The question addressed is which share of Se replaced by Te brings the formation energy of GaIn5Se6 (single layer) to −0.295 eV/atom, within 0.010 eV/atom. Answers are obtained from PBEsol calculations carried out in GPAW. Calculations are available only at the following settings: 0, 16.7, 66.7, 83.3 and 100 %.

The search begins at 16.7 %, where the result is −0.442 eV/atom. The result lies below the target. To establish which way to proceed, the calculation is repeated at 0 %, with the result −0.484 eV/atom. The previous step proved to be in the wrong direction, and a run at 83.3 %, on the opposite side, returns −0.292 eV/atom. This is within the tolerance around the target, and no further runs are needed. The search required three runs in total.